This search determines the strain along [0001] under uniaxial stress that brings the longitudinal speed of sound of SiGe (P-3m1) to 6.035 km/s, within 0.009 km/s. Calculations use PBEsol and are performed in Quantum ESPRESSO 7.5. Runs are available only at the following settings: 0, +1.2, +2.4 and +3.6 %.

At 0 %, the calculated value is 6.215 km/s. The first run used a setting at one end of the available range and gave a value above the target. Only settings on one side remain. The next run uses +2.4 % and gives 6.106 km/s. The last two results, joined by a straight line, put the target near +4.0 %. The run is made at +3.6 %, the closest available setting, and gives 6.030 km/s. This value lies within the tolerance around the target of 6.035 km/s, so the search stops here.